Here is the search for a minimum optical phonon frequency of 146.62 cm⁻¹, within 3.00 cm⁻¹, among 14 crystals of space group Cm that contain nitrogen. The minimum optical phonon frequency was calculated for one candidate at a time, with PET-OMat-S in UPET 0.3.1. Here are the bulk moduli of the candidates, as known from previous calculations:

```json
[
  {"candidate": "YSc4B2N7", "bulk modulus (GPa)": 117.41},
  {"candidate": "Al4Ga4SbN7", "bulk modulus (GPa)": 111.07},
  {"candidate": "Nb3AlC2N2", "bulk modulus (GPa)": 244.91},
  {"candidate": "Sc3GaInN5", "bulk modulus (GPa)": 183.22},
  {"candidate": "ZrHf2Ti2N5", "bulk modulus (GPa)": 255.36},
  {"candidate": "YSc2AlIn2N6", "bulk modulus (GPa)": 125.52},
  {"candidate": "Al5Ga3As5N3", "bulk modulus (GPa)": 75.53},
  {"candidate": "AlGa2As2N", "bulk modulus (GPa)": 80.62},
  {"candidate": "TaMo5N6", "bulk modulus (GPa)": 350.68},
  {"candidate": "B4PN3", "bulk modulus (GPa)": 273.77},
  {"candidate": "TaNb3VN5", "bulk modulus (GPa)": 325.29},
  {"candidate": "Al6PN5", "bulk modulus (GPa)": 156.04},
  {"candidate": "Cr2WMoN4", "bulk modulus (GPa)": 311.25},
  {"candidate": "Ti3CrCN3", "bulk modulus (GPa)": 255.19}
]
```

Among crystals of space group Cm that contain nitrogen, a higher bulk modulus usually goes with a higher minimum optical phonon frequency, at least in earlier results. That steered which candidates I picked.

1. The first candidate was AlGa2As2N, with a minimum optical phonon frequency of 83.42 cm⁻¹.
2. Since the result is below the target, I picked Sc3GaInN5, whose bulk modulus is higher, at 183.22 GPa. It came out at 99.96 cm⁻¹.
3. Being below the target, this pointed towards a higher bulk modulus, so I took Ti3CrCN3 next, with a bulk modulus of 255.19 GPa, and got 145.97 cm⁻¹.

This crystal fits the target, so no further candidates needed checking.